Lu2Ge2O5 (P-3m1): pressure required for a specified lattice parameter c

Calculations with PBEsol in SIESTA are used to find the pressure at which Lu2Ge2O5 (P-3m1) has a lattice parameter c of 11.915 Å, within 0.060 Å. Only the settings 0, 3, 6, 9 and 12 GPa are supported for runs.

The search starts at 0 GPa, where the result is 13.555 Å. The current value is too high. Since pressure usually shortens the lattice parameters, the next run uses 3 GPa, which gives 12.366 Å. The last step went the right way but not far enough. The next run goes further, to 6 GPa, and gives 12.099 Å. From the last two runs, a linear estimate places the target at about 8.1 GPa. At 9 GPa, the nearest setting available, the result is 11.908 Å. That lies within the tolerance, which ends the search.